Which biaxial strain in the (001) plane brings the density of In5As4P (Cm) to 5.238 g/cm³? We accept anything within 0.020 g/cm³. To find out, we run PET-OMat-S in UPET. There are runs at -4.5, -3, -1.5 and 0 %. Those are the only settings we can use.

The first run is at 0 %. It gives 5.182 g/cm³. Right now we are too low. From physics, stretching a crystal usually lowers its density. So the next run should use -1.5 %. That run gives 5.274 g/cm³. The search ends without a match. The results for -1.5 % and 0 % lie on either side of 5.238 g/cm³. These settings are neighbours, and neither is within the tolerance. -1.5 % is closest, with 5.274 g/cm³. Between them, a straight line crosses the target at about -0.9 %.